## Worked example: the strain along [010] under uniaxial stress at which SiGe3O8 (C2) reaches a given volume per atom

The task is to find the strain along [010] under uniaxial stress at which SiGe3O8 (C2) has a volume per atom of 14.71 Å³, within 0.02 Å³. Each trial is a PBEsol calculation in VASP 6.6.1. We are restricted to the settings -2, -1, 0, +1 and +2 %, since runs are possible at these and at no others.

The opening run is made at +1 %, and it returns 14.83 Å³. Our value is too high at this stage. Since stretching a crystal usually gives it more volume, the next setting to try is 0 %, and it gives 14.72 Å³. This meets the target of 14.71 Å³ within the tolerance, and the search ends after two runs.